Using PBEsol in the unnamed plane-wave code, we calculate the surface energy of 10 films with (11-20) faces one by one until one reaches 0.43 J/m², within 0.09 J/m². Previous calculations provide the mean nearest-neighbour distance of each candidate. They are listed in the table below.

| candidate | crystal structure | film | mean nearest-neighbour distance (Å) |
|---|---|---|---|
| Ta2CS(11-20) | R-3m | 8.1 Å | 2.234 |
| GaInSb2(11-20) | R3m | 6.7 Å | 2.693 |
| CaSnO3(11-20) | R-3 | 11.0 Å | 2.082 |
| ZrTaNb2N4(11-20) | P3m1 | 4.5 Å | 2.029 |
| ScIn3C3(11-20) | P-6m2 | 5.7 Å | 2.141 |
| HfVN2(11-20) | P-6m2 | 8.8 Å | 2.034 |
| Al4SbP3(11-20) | R3m | 9.9 Å | 2.382 |
| Al3InN4(11-20) | P3m1 | 6.4 Å | 1.860 |
| Ga2AsN(11-20) | R3m | 5.4 Å | 2.040 |
| HfB2(11-20) | P6/mmm | 7.8 Å | 1.996 |

Within films with (11-20) faces, the surface energy has mostly been lower where the mean nearest-neighbour distance is larger, according to earlier results. This rule, limited to films with (11-20) faces, steers the choice of candidates.

The first calculation, for ZrTaNb2N4(11-20), gives a surface energy of 2.75 J/m². The value is too high. A larger mean nearest-neighbour distance should help, so Al4SbP3(11-20) (2.382 Å) is next. Its result is 0.75 J/m². Since the result lies above the target, we turn to a crystal with a larger mean nearest-neighbour distance. This is GaInSb2(11-20), at 2.693 Å, and it gives 0.49 J/m². This crystal is the one that was looked for, so the search ends here.